The question is which of 12 crystals that contain aluminium has a minimum direct gap of 1.73 eV, within 0.20 eV. The minimum direct gap is calculated with WC in SIESTA 5.4.2, one candidate at a time. All calculations start from structures already relaxed with r2SCAN.

The mean atomic mass is already known for every candidate, as listed below.

| candidate | mean atomic mass (u) |
|---|---|
| YAlIn2N4 (I-4) | 50 |
| YAlO3 (R-3c) | 33 |
| Al3GaO6 (R-3) | 25 |
| AlIn2AsN4 (I-4) | 48 |
| AlIn4P5 (I-4m2) | 64 |
| YScAlN3 (P3m1) | 34 |
| Al2Ga3InP6 (Cm) | 47 |
| Sc2AlInN4 (Cmmm) | 36 |
| AlAsO4 (I-4) | 28 |
| AlGa2InAs4 (Cm) | 73 |
| Ti2AlCuO6 (R3) | 28 |
| Sc2Al3InN6 (P-3m1) | 31 |

To pick the next candidate, it helps that earlier results for crystals that contain aluminium show the minimum direct gap mostly falling as the mean atomic mass rises: a higher mean atomic mass tends to mean a smaller minimum direct gap.

I began with YScAlN3 and got a minimum direct gap of 1.42 eV. That is too low, so a crystal with a lower mean atomic mass comes next: Sc2Al3InN6, whose mean atomic mass is 31 u. It gives 1.88 eV. With that, the search is over, since this crystal meets the target within tolerance.